Calculations with PBEsol in Quantum ESPRESSO were used to find the biaxial strain in the (0001) plane giving GaBAs2 (R3m) a Poisson's ratio of 0.210, within 0.001. Runs were possible only at the following settings: 0, +0.8, +1.6 and +2.4 %.

The first run, at 0 %, gave 0.217. After the first run at an extreme setting gave a value that was too high, the search was limited to settings on one side. The result for +1.6 % was 0.204. A linear estimate from the last two runs put the target at about +0.86 %. The run was made at +0.8 %, the nearest available, and gave 0.210. This was within the tolerance, and the search ended after three runs.